Among 10 crystals that contain sulfur, we look for one with a density of 5.2 g/cm³ ± 0.1 g/cm³. Candidates are calculated one by one with PET-OMat-S+D3(BJ) in UPET 0.3.1.

The mean atomic mass of each candidate is already known:

```
candidate         mean atomic mass (u)
KLuS2 (R-3m)                        70
Mg5PbSe4S2 (Cm)                     59
HfSn2SeS5 (Cm)                      73
HgSCl (P2_1/m)                      89
Sb4SeS5 (P2_1/m)                    73
Nb2ZnCdS7 (C2)                      53
HfSnSeS3 (C2/m)                     79
Zn6SeS5 (P-62m)                     53
ZrHf2Se2S4 (Cm)                     82
Ga2AgSbS5 (P3m1)                    59
```

In earlier results on crystals that contain sulfur, the density was mostly higher for those with a higher mean atomic mass. This trend guides the choice.

For HfSnSeS3, the first candidate, the calculated density is 5.7 g/cm³. Since the value exceeds the target, we pick KLuS2, with a lower mean atomic mass of 70 u. Its result is 4.8 g/cm³. The last result is below the target, so HfSn2SeS5 follows, whose mean atomic mass of 73 u is higher. It yields 5.3 g/cm³. This crystal is the one that was looked for, so the search ends after three runs.